My question here is simple: what strain along [100] under uniaxial stress brings the volume per atom of SrCa2F6 (I4/mmm) to 14.387 Å³, give or take 0.010 Å³? To find out, I ran PBEsol calculations in CP2K 2026.2. The settings available to me were limited to -1.5, 0, +1.5 and +3 %.

My first run, at 0 %, gives 14.290 Å³.

So far the value was too low. It is well established that stretching a crystal usually gives it more volume, so the next setting to try was +1.5 %, and it gave 14.382 Å³. This falls within the tolerance, and I stopped there.